At which biaxial strain in the (11-20) plane does the mean nearest-neighbour distance of NaNO3 (R-3c) reach 1.4791 Å, within 0.0008 Å? This is determined by calculations with PET-OMAD-S in UPET. Calculations can be carried out at -1.5, -0.75, 0, +0.75 and +1.5 % and at no other settings.

The first run is made at 0 %. Result: 1.4854 Å. The value so far is too high. Since stretching a crystal usually moves its atoms apart, the next setting was taken on the side this indicates: -1.5 %, which gave 1.4768 Å. The last two runs, joined by a straight line, put the target near -1.10 %. At -0.75 %, the nearest available setting, 1.4810 Å is obtained. The target of 1.4791 Å is bracketed by the results for -1.5 % and -0.75 %, and these settings are neighbours, but both results are outside the tolerance. The search therefore ends without a setting. The closest result is 1.4810 Å, obtained with -0.75 %. A straight line between the two results gives about -1.09 %.